# Selecting a crystal with a target elastic constant C11 from crystals that contain indium

Calculations with MACE-MPA-0 in MACE 0.3.16 are used to search 13 crystals that contain indium for one whose elastic constant C11 comes to 92 GPa, allowing a deviation of 10 GPa, with one candidate calculated at a time.

For each of the candidates, the formation energy is known from previous calculations, as summarised in the table that follows.

| candidate | formation energy (eV/atom) |
|---|---|
| Ga2In3As2P3 (R3m) | -0.2610 |
| GaIn5As5P (P3m1) | -0.2374 |
| ZnIn2GeO6 (P-6m2) | -1.5811 |
| Li4GaIn2As (R-3m) | -0.3224 |
| TbInAs (P-6m2) | -0.4808 |
| Sc4InN5 (I4/m) | -1.5146 |
| Y2Al5In (I4/mmm) | -0.3927 |
| Y4InN5 (R-3m) | -1.3353 |
| Ga3In5Pd4 (P-43m) | -0.3901 |
| AlIn4As3P2 (R3m) | -0.2768 |
| InAgAsCl (R3m) | -0.3790 |
| ScIn3O6 (P-3m1) | -2.1111 |
| In3Te2S (P-3m1) | -0.3264 |

Earlier results for crystals that contain indium show that those with a higher formation energy mostly have a lower elastic constant C11, and this trend guides the choice of candidates.

The first crystal calculated is AlIn4As3P2, which gives 104 GPa. Because the value exceeds the target, GaIn5As5P is tried next, since its formation energy of -0.2374 eV/atom is higher. It returns 90 GPa. This crystal thus meets the target of 92 GPa, which concludes the search.